**Biaxial strain in the (001) plane needed for a given strain normal to the plane of TiN (rock salt)**

For TiN (rock salt), the biaxial strain in the (001) plane is adjusted until the strain normal to the plane comes to -0.68 %, within 0.07 %. The strain normal to the plane is calculated with MEAM in LAMMPS. Runs are available only at -1.5, -0.75, +0.75 and +1.5 %.

The search starts at -0.75 %. The result is 0.35 %. So far the result is too high. Because a crystal that is stretched in a plane usually gets thinner across it, the search moved to +1.5 %. That run gave -0.66 %. The target of -0.68 % is reached within the tolerance. The search ends here after two runs.